To identify which of 12 crystals that contain zirconium had a formation energy of -1.14 eV/atom within 0.10 eV/atom, the candidates were calculated individually with r2SCAN in VASP 6.6.1.

Previously calculated values of the mean nearest-neighbour distance for the candidates were as follows.

| candidate | structure | mean nearest-neighbour distance (Å) |
|---|---|---|
| ZrWSn2Se4S4 | C2/m | 2.539 |
| Zr3HfO8 | P-43m | 2.085 |
| Zr3NbN4 | Imma | 2.246 |
| ZrSi2 | Fddd | 2.653 |
| ZrSiO4 | P2 | 1.709 |
| Zr7HfC6N2 | C2/m | 2.316 |
| Zr3HfSe7S | C2 | 2.607 |
| ZrNi | CsCl type | 2.765 |
| Zr3Ta4C7 | R3m | 2.265 |
| ZrHf2C3 | P2/m | 2.325 |
| Zr10AlGaPb6 | P-31m | 2.894 |
| ZrTi3Si4 | Pmc2_1 | 2.508 |

Earlier work on crystals that contain zirconium had shown a general tendency for a larger mean nearest-neighbour distance to accompany a higher formation energy, and the search followed this tendency.

The first candidate was Zr7HfC6N2, whose formation energy came out as -1.36 eV/atom. To raise the result, a candidate with a larger mean nearest-neighbour distance was selected, namely ZrHf2C3 (2.325 Å). It gave -1.14 eV/atom. This crystal satisfied the requirement of -1.14 eV/atom, and the search closed after two runs.